Using SIESTA with WC, we calculate the effective hole mass of 11 crystals of three elements one at a time, until one reaches 1.107 mₑ within 0.040 mₑ. All structures had first been relaxed with PBE, and the calculations were then done on those structures. From earlier calculations, the band gap of each candidate is already known. The values are listed below.

```
candidate	structure	band gap (eV)
Si4PbC5	R3m	0.322
BiSbO4	I4_1/a	2.129
AlIn5P6	P-4m2	0.764
Sc2GaN3	Immm	0.789
Si2GeN4	P2_1/m	3.449
MgZn3Se4	P3m1	1.436
Al2Ga3P5	I-4m2	1.443
GaAlN2	Pmn2_1	2.785
Mg6ZnS7	R-3m	1.885
CuAgS	Pnma	0.600
Pb3SeS2	Imm2	0.457
```

For crystals of three elements, earlier results suggest a simple trend: the band gap and the effective hole mass tend to rise together, so a larger band gap mostly means a larger effective hole mass. We let this trend guide the search. The first candidate is Al2Ga3P5, and its effective hole mass comes out as 0.248 mₑ. We are below the target, and a crystal with a larger band gap comes next: Si2GeN4, at 3.449 eV. Its result is 1.082 mₑ. This is close enough to the target, so we have found the crystal in question.